The task is to identify which of 12 films with (0001) faces reaches a work function of 4.5 eV within 0.1 eV. Calculations with r2SCAN in VASP treat one candidate at a time.

The following table reports the mean nearest-neighbour distance of each candidate from earlier calculations.

| candidate | crystal structure | film | mean nearest-neighbour distance (Å) |
|---|---|---|---|
| Ti3Pb(0001) | P6_3/mmc | 4.7 Å | 2.780 |
| LiAu(0001) | – | 10 Å, Au at the surface | 2.593 |
| WSn2(0001) | P6_222 | 12.5 Å | 2.779 |
| MoSi2(0001) | P6_222 | 6.6 Å | 2.512 |
| AlRh3(0001) | P6_3/mmc | 8.6 Å | 2.606 |
| GaAs(0001) | R-3m | 20.0 Å | 2.464 |
| BaSr4(0001) | R-3m | 17.2 Å | 4.255 |
| NbSi2(0001) | P6_222 | 11.0 Å | 2.578 |
| Ni3S2(0001) | R32 | 4.7 Å | 2.175 |
| HfTi3(0001) | P6_3/mmc | 4.7 Å | 2.684 |
| Ir3W(0001) | P6_3/mmc | 6.6 Å | 2.649 |
| Li(0001) | R-3m | 14.9 Å | 3.031 |

Among films with (0001) faces, a larger mean nearest-neighbour distance mostly goes with a smaller value of work function, according to earlier results. The search makes use of this.

The first candidate is Li(0001), with a work function of 3.3 eV.

The result lies below the target. The search therefore moves to Ni3S2(0001), whose mean nearest-neighbour distance is smaller at 2.175 Å, and obtains 5.4 eV.

A straight line through the previous two results reaches the target at a mean nearest-neighbour distance of about 2.542 Å. Calculating MoSi2(0001), the closest remaining candidate at 2.512 Å, gives 4.1 eV.

From a linear estimate, the target corresponds to a mean nearest-neighbour distance of about 2.408 Å. The search continues with GaAs(0001), whose mean nearest-neighbour distance of 2.464 Å is nearest, and obtains 4.4 eV.

This crystal fulfils the condition, which concludes the search.